The aim of this search is to find the biaxial strain in the (001) plane at which the band gap of Sc5InN6 (P2/m) reaches 0.434 eV, within 0.004 eV. Each run is a PBEsol calculation in Quantum ESPRESSO. Only the settings 0, +0.8, +1.6 and +2.4 % can be computed.

At 0 %, the first calculation gives 0.453 eV.

With the first run at the edge of the available settings already too high, the search can only continue in one direction. It proceeds to +0.8 %, where the result is 0.432 eV. The search is complete after two runs, because this value is within the tolerance.